At which strain along [001] under uniaxial stress does the volume per atom of Ba2TiSnO6 (P4/mmm) reach 13.483 Å³, within 0.010 Å³? We answer this with r2SCAN calculations in VASP. Runs can be carried out at -1, 0, +1 and +2 % but not in between or beyond these settings.

A first calculation at 0 % yields 13.456 Å³.
So far the value is too low. Since stretching a crystal usually gives it more volume, the next run moves to the side that this points to, with +2 %, and gives 13.594 Å³.
The target is now enclosed by the results at 0 % and +2 %. Trying +1 %, which lies between them, gives 13.524 Å³.
The search ends without a setting that meets the tolerance. The target of 13.483 Å³ lies between the results for 0 % and +1 %, two neighbouring settings, but neither is close enough. The nearer of the two is 0 %, with 13.456 Å³, and a straight line between the two results reaches the target at about +0.4 %.

Here are all of the runs from this part, in the order in which they were made.

```
strain (%)	volume per atom (Å³)
0	13.456
2	13.594
1	13.524
```